This entry identifies which of 16 oxygen vacancies has a defect formation energy of 6.1 eV, within 0.1 eV. It calculates the defect formation energy for one candidate at a time with PBE in Quantum ESPRESSO 7.5. Earlier calculations provide the maximum shift of a host atom of every candidate. The table shows these values.

```
candidate	crystal structure	defect	max. shift of a host atom (Å)
MgZn5O6	P3m1	O vacancy (site 3 of 6), cell of 35 atoms	0.310
Al2GaInO6	P-3m1	O vacancy (next to 3 Al), cell of 29 atoms	0.063
Li2TaNbO6	R3	O vacancy (site 1 of 2), cell of 39 atoms	0.149
Mn2In2O7	Fd-3m	O vacancy (2-fold site), cell of 43 atoms	0.229
ZnCdO2	P3m1	O vacancy (next to 1 Cd and 3 Zn), cell of 35 atoms	0.453
MgZnO2	R-3m	O vacancy, cell of 27 atoms	0.253
SiGe3O8	C2	O vacancy (site 1 of 4), cell of 23 atoms	0.398
Zn3CdO4	P3m1	O vacancy (site 4 of 4), cell of 31 atoms	0.298
Sr2PdO3	Immm	O vacancy (next to 2 Pd), cell of 29 atoms	0.290
Sr2Ta2O7	Fd-3m	O vacancy (next to 4 Sr), cell of 43 atoms	0.072
ZrHf3O8	Amm2	O vacancy (site 4 of 6), cell of 23 atoms	0.162
HfIrRu2O8	Pmmm	O vacancy (next to 2 Hf and 1 Ir), cell of 23 atoms	0.303
In2Si2O7	C2/m	O vacancy (site 1 of 3), cell of 32 atoms	0.596
YAuO2	P6_3/mmc	O vacancy, −1.5% biaxial strain in the (0001) plane, cell of 31 atoms	0.850
SiGeO4	C222_1	O vacancy (site 2 of 2), cell of 23 atoms	0.614
SrO	rock salt	O vacancy, cell of 31 atoms	0.065
```

Among oxygen vacancies, a larger maximum shift of a host atom mostly goes with a lower defect formation energy, according to earlier results. The search uses this to choose candidates.

The first candidate is the O vacancy in ZrHf3O8. Its defect formation energy is 5.9 eV.

That is too low, so the next candidate has a smaller maximum shift of a host atom: the O vacancy in Li2TaNbO6, with a maximum shift of a host atom of 0.149 Å. It gives 6.1 eV.

With this match, the search concludes after two runs.